# Pressure required for a given lattice parameter a in SrO (rock salt)

Calculations with LDA in ABINIT locate the pressure that brings the lattice parameter a of SrO (rock salt) to 5.0593 Å, within 0.0080 Å. The computed data cover only the settings 0, 3, 6 and 12 GPa.

A first calculation at 3 GPa yields 5.0159 Å. The result is too low, and because pressure usually shortens the lattice parameters, the correction points toward 0 GPa. The run there gives 5.0610 Å. As this lies within the tolerance, no further runs are needed. The search took two runs.